Searching among films that contain aluminium for a prescribed band gap

To identify which of 11 films that contain aluminium reaches a band gap of 4.52 eV within 0.08 eV, the band gap is calculated candidate by candidate with PBEsol as implemented in VASP.

The mean nearest-neighbour distance of each candidate, known from earlier calculations, is listed in the following table.

```json
[
  {"candidate": "TiAl2(100)", "crystal structure": "Cmmm", "film": "5.9 Å", "mean nearest-neighbour distance (Å)": 2.7388},
  {"candidate": "ScAl3O6(100)", "crystal structure": "–", "film": "12 Å, Sc at the surface", "mean nearest-neighbour distance (Å)": 1.8008},
  {"candidate": "AlCo2Ir(010)", "crystal structure": "Immm", "film": "4.1 Å", "mean nearest-neighbour distance (Å)": 2.4105},
  {"candidate": "AlAg(11-20)", "crystal structure": "R-3m", "film": "10.2 Å", "mean nearest-neighbour distance (Å)": 2.7206},
  {"candidate": "AlAgO2(11-20)", "crystal structure": "R-3m", "film": "5.8 Å", "mean nearest-neighbour distance (Å)": 1.8691},
  {"candidate": "Y2AlInN4(11-20)", "crystal structure": "P3m1", "film": "9.0 Å", "mean nearest-neighbour distance (Å)": 2.0387},
  {"candidate": "AlInP2(100)", "crystal structure": "Pmn2_1", "film": "4.0 Å", "mean nearest-neighbour distance (Å)": 2.3478},
  {"candidate": "Sc2AlIn2N5(010)", "crystal structure": "Imm2", "film": "9.1 Å", "mean nearest-neighbour distance (Å)": 2.1725},
  {"candidate": "Al2Ga3As2P3(100)", "crystal structure": "Imm2", "film": "5.9 Å", "mean nearest-neighbour distance (Å)": 2.3693},
  {"candidate": "AlIn2As3(100)", "crystal structure": "I-4m2", "film": "4.2 Å", "mean nearest-neighbour distance (Å)": 2.5065},
  {"candidate": "AlNi3Ge2(001)", "crystal structure": "–", "film": "9 Å, Al at the surface", "mean nearest-neighbour distance (Å)": 2.3196}
]
```

Among films that contain aluminium, a larger mean nearest-neighbour distance has been found in earlier results to go mostly with a smaller band gap, and the selection was guided accordingly.

The search is begun with AlAg(11-20), giving 0.00 eV.

This result is too low, so a crystal with a smaller mean nearest-neighbour distance is taken next: ScAl3O6(100), with a mean nearest-neighbour distance of 1.8008 Å. It gives 4.50 eV.

This crystal is therefore the one that was sought, and the search was concluded after two runs.